## Finding a target volume per atom within crystals that contain oxygen

Which of 10 crystals that contain oxygen has a volume per atom of 13.093 Å³, within 0.100 Å³? The volume per atom is calculated for one candidate at a time with SevenNet-l3i5 in SevenNet 0.13.0.

Each candidate's mean atomic mass is available beforehand and is shown below.

```json
[
  {"candidate": "Ca2FeTeO6 (Fm-3m)", "mean atomic mass (u)": 36},
  {"candidate": "KBiO3 (cubic perovskite)", "mean atomic mass (u)": 59},
  {"candidate": "ScTaPb2O6 (Pmm2)", "mean atomic mass (u)": 74},
  {"candidate": "Zn2CdSnO4 (C2/m)", "mean atomic mass (u)": 53},
  {"candidate": "TeO2 (rutile)", "mean atomic mass (u)": 53},
  {"candidate": "Na3LiB4O8 (P1)", "mean atomic mass (u)": 15},
  {"candidate": "ZnRePb2O6 (Fm-3m)", "mean atomic mass (u)": 76},
  {"candidate": "Sr4As2O (I4/mmm)", "mean atomic mass (u)": 74},
  {"candidate": "CaMoO4 (I4_1/a)", "mean atomic mass (u)": 33},
  {"candidate": "RbKIn2B2P4H2O18 (P1)", "mean atomic mass (u)": 26}
]
```

Earlier results for crystals that contain oxygen show that those with a higher mean atomic mass mostly have a larger volume per atom. This tendency guides the choice among the candidates.

For Ca2FeTeO6, the first candidate, the volume per atom comes out as 12.878 Å³. This is too low, so a crystal with a higher mean atomic mass comes next: Zn2CdSnO4, whose mean atomic mass is 53 u. It gives 13.076 Å³. This crystal is therefore the one that was sought, and the search ends after two runs.